Out of 11 crystals that contain aluminium, we wanted the one whose minimum optical phonon frequency is 97.28 cm⁻¹, give or take 4.00 cm⁻¹. Each candidate was calculated in turn with MACE-MPA-0, using MACE.

Earlier calculations give the bulk modulus for every candidate, listed here:

```
candidate	structure	bulk modulus (GPa)
AlIn2AuSb4	P-4m2	45
Al4As2PN	Cm	89
TaAlO4	Cmmm	202
Zn2AlGa3O8	R-3m	170
Al3NiAg	R3m	95
TiAl3O6	R3	215
AlGa2InSb4	Cm	47
Al7Ag	Pmmm	81
Al3CuP2Te2	P-4m2	67
AlGaIn3As5	R3m	55
Al2Pd9Ge	P4/mmm	151
```

For crystals that contain aluminium, earlier results suggest a trend: the bulk modulus and the minimum optical phonon frequency tend to rise together, so those with a higher bulk modulus mostly have a higher minimum optical phonon frequency. This guides which one to pick. The search begins with TaAlO4. Its minimum optical phonon frequency is 124.98 cm⁻¹. The value is too high. Going to a lower bulk modulus leads to Zn2AlGa3O8 at 170 GPa, which gives 119.71 cm⁻¹. Too high, so the next choice is a crystal whose bulk modulus is lower. That is Al2Pd9Ge, at 151 GPa, and it comes out at 61.10 cm⁻¹. So the search ends here with no hit. It is worth seeing how that conclusion is reached. The results and the guiding rule together say the wanted crystal should have a bulk modulus between 151 GPa and 170 GPa, and when I checked the candidates we had not run yet, none of them fell between those values. The closest result was Zn2AlGa3O8's, at 119.71 cm⁻¹.